This part of the work searches over pressure for ZnGa4HgS8 (C2) until its minimum direct gap matches 1.73 eV to within 0.01 eV, using PBE calculations in VASP. For now, the set of settings we can run is limited to 0, 1.5, 3 and 6 GPa.

First up is the run at 0 GPa, which gives 1.64 eV. A value that is too low from the very end of the range narrows things down to one side. Our next run therefore used 1.5 GPa, and it returned 1.72 eV. With that inside the tolerance, we can stop. The search used two runs altogether.